Among 15 crystals of space group C2, which one reaches a band gap of 0.401 eV, within 0.100 eV? We calculate the band gap with optB88-vdW in SIESTA, candidate by candidate.

We already know the mean atomic mass of every candidate. It is listed below:

| candidate | mean atomic mass (u) |
|---|---|
| MgV2ZnF10 | 27.3 |
| LiTaNbAgO6 | 48.5 |
| Si2CO6 | 18.2 |
| Si5Ge7 | 54.1 |
| KLiTaNbO6 | 41.6 |
| TaAl2W3Mo2 | 122.3 |
| TaNb2Al2W3 | 121.5 |
| Ti2TaAl2W3 | 110.3 |
| KInP2S7 | 40.0 |
| Si5Sn7 | 80.9 |
| Ge2SnO6 | 40.0 |
| MgHg3Ge2Se8 | 100.2 |
| NaLiTaNbO6 | 40.0 |
| GeC3O8 | 19.7 |
| MgZnCo2F10 | 28.4 |

Earlier results on crystals of space group C2 help here. Where the mean atomic mass is higher, the band gap is mostly smaller. The next candidate is chosen on this basis.

We start with TaAl2W3Mo2. The result is 0.000 eV. Below the target, so we move to a lower mean atomic mass. Ti2TaAl2W3 (110.3 u) yields 0.000 eV. The result is too low. Si5Sn7 has a lower mean atomic mass, namely 80.9 u. It comes out at 0.000 eV. Too low. The next choice is Si5Ge7, whose mean atomic mass is lower, at 54.1 u. Its result is 0.489 eV. This crystal is the one sought. The search took four runs.